We search among 11 crystals of space group Fm-3m for one with a maximum zone-centre phonon frequency without LO shift of 660.2 cm⁻¹ within 30.0 cm⁻¹, computing one candidate after the other with SevenNet-0 in SevenNet.

The table below lists the volume per atom for each candidate, taken from earlier calculations.

| candidate | volume per atom (Å³) |
|---|---|
| Cs2LiLaI6 | 46.4 |
| Cs2LiLaF6 | 19.0 |
| HfTiIr6 | 15.1 |
| K3LaBr6 | 44.3 |
| TaInSn2O6 | 14.0 |
| Cs2LiLaBr6 | 37.5 |
| CaTi2SnO6 | 12.1 |
| Sr2CuTeO6 | 12.9 |
| Sr2ZrTiO6 | 13.5 |
| Cs2LiLaCl6 | 31.9 |
| Cs2CuAsBr6 | 32.1 |

Earlier results for crystals of space group Fm-3m show that those with a larger volume per atom mostly have a lower maximum zone-centre phonon frequency without LO shift. We use this to guide the choice.

The search begins with Cs2CuAsBr6 and obtains 160.0 cm⁻¹. Too low, so we turn to a smaller volume per atom and pick CaTi2SnO6 (12.1 Å³). The result is 818.1 cm⁻¹. Fitting a straight line to the last two results places the target at a volume per atom of about 16.9 Å³. HfTiIr6, at 15.1 Å³, is the closest of those left, and its result is 150.0 cm⁻¹. A linear estimate from the last two results suggests a volume per atom of roughly 12.8 Å³. The closest remaining candidate is Sr2CuTeO6 (12.9 Å³), which yields 649.6 cm⁻¹. That matches the target 660.2 cm⁻¹ within the tolerance, and the search stops at this crystal after four runs.